**Target lattice parameter a of AlNi2Ag (F-43m) via control of pressure**

Objective: find the pressure at which the lattice parameter a of AlNi2Ag (F-43m) reaches 5.84 Å within 0.01 Å. Each run is a PBE calculation in SIESTA 5.4.2. Runs are available only at the following settings: 0, 3, 6 and 12 GPa.

At 0 GPa, the calculated value is 5.97 Å. The current result is too high. It is known that pressure usually shortens the lattice parameters. Accordingly, 3 GPa is chosen next. Result: 5.93 Å.

The last two results, joined by a straight line, put the target near 9.7 GPa. The run is made at 12 GPa, the closest available setting, and gives 5.84 Å. This is within the tolerance, and the search ends.

Runs, in chronological order:

| pressure (GPa) | a (Å) |
|---|---|
| 0 | 5.97 |
| 3 | 5.93 |
| 12 | 5.84 |